Screening crystals of three elements for a wanted value of the density

This experiment searches 12 crystals of three elements for a density of 7.8 g/cm³, allowing 0.2 g/cm³ either way. Each candidate is calculated separately with PBEsol, using the unnamed plane-wave code. For every candidate, the mean atomic mass is known in advance:

| candidate | structure | mean atomic mass (u) |
|---|---|---|
| CdSnSe2 | R3m | 97.3 |
| Mg3ZnSi2 | Pn-3m | 32.4 |
| TaCrO4 | I4_1md | 49.5 |
| MgCo3O4 | P2/m | 33.1 |
| TiTa2Si6 | C222 | 64.3 |
| VPb2O4 | I4/mmm | 75.6 |
| SrCd2Ag | P4/mmm | 105.1 |
| MnAuSb | P4/nmm | 124.6 |
| In4Se5S | P1 | 88.6 |
| KLaH2 | P-3m1 | 45.0 |
| Ca3CdF8 | Pm-3m | 32.1 |
| Ca2Ir3O8 | R-3m | 60.4 |

The choice of candidates is guided by a trend seen in earlier results for crystals of three elements: where the mean atomic mass is higher, the density is mostly higher as well.

The first run is for VPb2O4 and gives 9.4 g/cm³. The result lies above the target, which points to a lower mean atomic mass. The next candidate is TaCrO4, with 49.5 u, and it gives 7.7 g/cm³. This crystal is the one that was looked for, so the search ends here.